We are looking for a crystal with a density of 4.3 g/cm³, give or take 0.1 g/cm³, among 15 crystals that contain strontium. Each candidate is calculated in turn with r2SCAN, using the unnamed code. Known values of mean atomic mass for all candidates:

```
candidate             mean atomic mass (u)
SrSnO3 (P6_3mc)                         51
SrN6 (Fddd)                             25
BaSrZrSnO6 (Pmmm)                       53
Sr2HfRuO6 (P4/mmm)                      55
Sr2CaMgCu4Sb4 (C2/m)                    82
Sr2NbInO6 (Fm-3m)                       48
SrNb3O6 (R3m)                           46
SrB2 (P6/mmm)                           36
SrPdP (P6_3/mmc)                        75
SrMgO4 (I422)                           29
Sr2FeRuO6 (Fm-3m)                       43
SrCu5 (P6/mmm)                          68
BaSrZrHfO6 (P4/nmm)                     59
BaSrZrSnO6 (I4/mmm)                     53
SrW2O6 (C2/m)                           61
```

For crystals that contain strontium, earlier data show a higher density mostly accompanying a higher mean atomic mass. That trend informs which candidate comes next. A first run on Sr2CaMgCu4Sb4 returns a density of 5.7 g/cm³. Too high. Moving to a lower mean atomic mass, we try SrCu5 (68 u), which gives 7.2 g/cm³. With SrCu5 the value moved away from the target rather than towards it, which shows that mean atomic mass is not the whole story. The search continues. Since that is too high, SrMgO4 is run next for its lower mean atomic mass (29 u). It gives 4.2 g/cm³. This crystal meets the target of 4.3 g/cm³, so no further candidates need checking.